In this example, the share of La replaced by Y is sought at which the volume per atom of LaAlO3 (cubic perovskite) reaches 10.569 Å³, within 0.040 Å³. The question is answered by calculations with r2SCAN+D3(BJ)-ATM in the unnamed code. It should be kept in mind that runs are possible at 0, 25, 50, 75 and 100 % and at no other settings.

At 0 %, the first run gives 10.791 Å³.

A value that is too high was found at the first setting, which lies at the edge of the available range. All remaining candidates are on one side of it. 50 % is therefore chosen, and the result is 10.356 Å³.

The next setting is found with a straight line through the last two runs, which meets the target at about 26 %. At 25 %, the nearest setting available, a value of 10.574 Å³ is obtained.

The target is therefore met within the tolerance, and the search ends here after three runs.

All runs described above are listed in the table below, in the order in which they were made.

\begin{tabular}{lr}
\hline
share replaced (\%) & volume per atom (Å³) \\
\hline
0 & 10.791 \\
50 & 10.356 \\
25 & 10.574 \\
\hline
\end{tabular}